This page tracks a search: what biaxial strain in the (001) plane brings the band gap of NaI (rock salt) to 5.561 eV, to within 0.007 eV? The calculations use G0W0@LDA in ABINIT 10.8.3. The crystal structures used here are relaxed beforehand with PBEsol. We can run the calculations only at -1.2, 0, +1.2 and +2.4 %.

At 0 %, the first calculation yields 5.671 eV. Since the value is too high and one point gives no direction, we add a run at +1.2 %, which yields 5.616 eV. A straight line through the last two points meets the target at roughly +2.4 %. At +2.4 %, the nearest setting, we get 5.562 eV. That is within the tolerance, so no further runs are needed.

All runs from this page appear in the following table in the order in which they were made.

```json
[
  {"strain (%)": 0, "band gap (eV)": 5.671},
  {"strain (%)": 1.2, "band gap (eV)": 5.616},
  {"strain (%)": 2.4, "band gap (eV)": 5.562}
]
```